Which of 15 crystals that contain germanium has a minimum direct gap of 3.64 eV, within 0.20 eV? To find out, we calculate the minimum direct gap of one candidate after another with PBE0@PBE in GPAW. The geometries were taken from an earlier relaxation with LDA.

For all candidates, the mean atomic mass is known in advance. The values are as follows.

| candidate | structure | mean atomic mass (u) |
|---|---|---|
| SiGeO4 | P-42_1m | 27.45 |
| ZrHf2Ge3O9 | P4/mmm | 54.01 |
| Ge3N4 | P31c | 39.13 |
| Si3Ge | P3m1 | 39.22 |
| K2WGeF12 | Cmmm | 35.17 |
| GeC | P6_3mc | 42.32 |
| Ge3SnO8 | C2/m | 38.72 |
| Si2GeN4 | P2_1/m | 26.40 |
| Mg2SiGeO6 | R3 | 24.53 |
| ZnGeAs2 | I-42d | 71.96 |
| GeC | R-3m | 42.32 |
| SiGe2SnO8 | C2/m | 35.00 |
| SiGeO4 | Cmmm | 27.45 |
| HfSi4GeN8 | R3m | 33.97 |
| In2Cd3GeO8 | Cm | 54.82 |

Since earlier results for crystals that contain germanium show that a higher mean atomic mass mostly goes with a smaller minimum direct gap, the mean atomic mass serves as a guide in this search. The first candidate is Si3Ge, and its minimum direct gap comes out as 2.00 eV. The result lies below the target. We therefore move to a lower mean atomic mass and calculate Si2GeN4 (26.40 u), which yields 6.30 eV. Following a straight line through the last two results, the target should lie near a mean atomic mass of 34.33 u. The closest remaining candidate, HfSi4GeN8 at 33.97 u, gives 3.59 eV. The search is complete after three runs, with this crystal as the result.